At which share of Ga replaced by In does the lattice parameter b of Al2Ga2AsP3 (Pm) reach 4.004 Å, within 0.008 Å? Calculations with PBEsol in VASP answer this. Calculations are available only at the following settings: 0, 25, 50, 75 and 100 %.

A first calculation at 25 % yields 3.930 Å. Too low, then. To learn which way the value moves, a second run is made at 50 %, yielding 3.970 Å. The last two runs, joined by a straight line, point to roughly 71 %. At 75 %, the nearest available setting, the result is 4.007 Å. With this result inside the tolerance, the search is complete. It took three runs.